Mean nearest-neighbour distance of AgAu3Sn4 (R3) as a function of biaxial strain in the (0001) plane

This search looks for the biaxial strain in the (0001) plane at which the mean nearest-neighbour distance of AgAu3Sn4 (R3) comes to 2.8906 Å, to within 0.0006 Å. PBE calculations, run in VASP 6.6.1. We can compute at -0.5, 0, +0.5 and +1 %, and at no setting in between.

First run at 0 % gives 2.8940 Å. As stretching a crystal usually moves its atoms apart, a value that is too high calls for a step toward -0.5 %. That run gives 2.8902 Å. This is within tolerance of the target, so the search ends. An interpolation puts exactly 2.8906 Å at roughly -0.447 %.